Using GPAW 26.7.0 with PBEsol, we screen 13 crystals of space group R3m one by one for a minimum optical phonon frequency of 97.58 cm⁻¹ within 3.00 cm⁻¹.

From earlier calculations, the candidates have the following volumes per atom:

```
candidate  volume per atom (Å³)
NaCSN                      19.5
CdHgS2                     25.1
Ga2CS                      16.3
SnPb3Te4                   32.7
CdSnBiP                    30.5
In2SbP                     29.6
GaBAs2                     18.2
NaCNO                      14.1
Al2PN                      15.0
Be3CdSe3S                  18.8
In2TeC                     24.2
Hf2GeSn                    21.8
Si6GeSn                    22.0
```

Among crystals of space group R3m, a larger volume per atom has mostly gone with a lower minimum optical phonon frequency in earlier results, and this guides the search.

First, In2TeC is calculated: 54.98 cm⁻¹.

This is too low, so a crystal with a smaller volume per atom follows: Ga2CS (16.3 Å³), giving 98.29 cm⁻¹.

With this result, the crystal matching 97.58 cm⁻¹ is found.